## Search over thickness of a film with (110) faces for a wanted electron affinity of HgSe (zinc blende)

The thickness of a film with (110) faces at which the electron affinity of HgSe (zinc blende) reaches 3.903 eV, within 0.050 eV, was determined by calculations with RPBE in GPAW. Before these calculations, the structures were relaxed with PBE. Only 4.4, 6.6, 8.9 and 11.1 Å are available as settings for these runs.

The search was started at 11.1 Å, where 4.793 eV was obtained. Since the first run already used an extreme setting and its value came out too high, the search could only continue in one direction. The next run was made at 8.9 Å, which gave 4.543 eV. Going further in the same direction, a run at 6.6 Å was made, giving 4.445 eV. The direction was right but the step too short, so the search went on to 4.4 Å, which gave 3.873 eV. The target of 3.903 eV is met within the tolerance, so no further runs were needed.